This search looks for the share of Al replaced by Ga at which the lattice parameter a of Al2AsP (Pmn2_1) comes to 3.998 Å, within 0.006 Å. Each run uses GFN1-xTB in tblite. Only the values 0, 25, 50 and 75 % can be sampled in the calculations.

A first run at 0 % yields 3.928 Å. Run one used the outermost setting, and the value came out too low. The remaining settings are all on one side. The search moved to 50 %. This run gave 3.980 Å. The last two runs, joined by a straight line, point to about 67 %. At 75 %, the nearest available setting, the result is 4.009 Å. No setting meets the target. The settings 50 % and 75 % are neighbours, and the target of 3.998 Å lies between their results. Neither result is within the tolerance. The closest is 75 %, with 4.009 Å. A straight line between the two results reaches the target at about 66 %.